## Finding the strain along [110] under uniaxial stress that gives Ca2SiO4 (I4/mmm) a chosen volume per atom

For Ca2SiO4 (I4/mmm), the volume per atom should reach 10.697 Å³, give or take 0.010 Å³. The setting varied is the strain along [110] under uniaxial stress, and each run uses MACE-MPA-0+D3(BJ) in MACE. Runs are available only at the following settings: 0, +0.8, +1.6 and +2.4 %.

A first run at 0 % yields 10.663 Å³.

So far the result is too low. It is known that stretching a crystal usually gives it more volume, which points the search toward +1.6 %. That run gives 10.773 Å³.

The last two runs, joined by a straight line, give an estimate of about +0.49 %. The next run therefore goes to +0.8 %, the nearest available setting, giving 10.717 Å³.

Between 0 % and +0.8 % there is no available setting, and neither of them comes within the tolerance of the target. The target, 10.697 Å³, still lies between their two results. The closer of the pair is +0.8 %, at 10.717 Å³, and a straight-line estimate places the target at about +0.50 %.